Searching crystals of space group Ibam for a chosen band gap

Here we have 12 crystals of space group Ibam. We want one whose band gap is 0.568 eV, give or take 0.070 eV. The runs use PBEsol in GPAW, one candidate at a time. The table gives the known mean atomic mass of each candidate.

| candidate | mean atomic mass (u) |
|---|---|
| Cs2SiAs2 | 88.75 |
| NaAg3S2 | 68.45 |
| Hf | 178.49 |
| Ba2ZnSb2 | 116.71 |
| Ba2ZnAs2 | 97.98 |
| Li3AuS2 | 46.99 |
| Ba2HgBi2 | 178.64 |
| LiAg3S2 | 65.78 |
| Cs2MnS2 | 76.98 |
| Rb2MnTe2 | 96.21 |
| Na2MgSe2 | 45.65 |
| Na3CuO2 | 27.42 |

Among crystals of space group Ibam, a higher mean atomic mass mostly goes with a smaller band gap. Earlier results show this. It guides our choice.

Our first choice is Hf. The calculated band gap is 0.000 eV.

This is too low. So we pick a crystal with a lower mean atomic mass: Ba2ZnAs2, with 97.98 u. It gives 0.525 eV.

With this crystal the search is complete.